**Search for a target effective hole mass among crystals of four elements**

The aim is to find which of 11 crystals of four elements has an effective hole mass of 0.55 mₑ, within 0.09 mₑ. The effective hole mass is calculated for one candidate at a time with PBEsol in VASP.

Values of the minimum direct gap from earlier calculations are available for the candidates and are summarised below.

| candidate | structure | minimum direct gap (eV) |
|---|---|---|
| YSc2AlN4 | I-4m2 | 0.303 |
| SiGeSn2O8 | C2/m | 1.409 |
| Sc3Ge2N3O4 | I-4m2 | 2.124 |
| HgGeH2O4 | Pmc2_1 | 0.413 |
| Zn3CdHgTe5 | Cm | 0.557 |
| TiNbAlO6 | P4_2nm | 1.875 |
| NaInW2O8 | P2 | 3.027 |
| LuGe3H3O6 | R3m | 2.136 |
| ScGa4InN6 | Cm | 1.604 |
| TiZn2SiO6 | R3 | 2.805 |
| HfSiGe2O8 | Cmmm | 2.264 |

For crystals of four elements, earlier results indicate that the effective hole mass is mostly larger when the minimum direct gap is larger. This rule guided the next choice.

The first calculation is for Sc3Ge2N3O4 and gives 1.08 mₑ.

The value is above the target, and ScGa4InN6, with a smaller minimum direct gap of 1.604 eV, is tried next. It gives 0.52 mₑ.

The result matches the target of 0.55 mₑ, so this is the crystal sought. The search took two runs.